What we want is the strain along [11-20] under uniaxial stress at which MoS2 (P6_3/mmc) has a uniaxial stress of -1.56 GPa, give or take 0.30 GPa. To find it, we run PBE+D3(BJ) calculations in the unnamed plane-wave code. Our options for the calculation are -1.5, -0.75, +0.75 and +1.5 %. Any answer has to be one of these.

Starting with +0.75 %, the result is 1.58 GPa.

Here is the reasoning. The value is too high, and more stretching needs more tensile stress. Following that, we pick -0.75 % and get -1.68 GPa.

Here the result is inside the tolerance, and the search is done after two runs.

An interpolation between the runs gives about -0.695 % as the setting for exactly -1.56 GPa.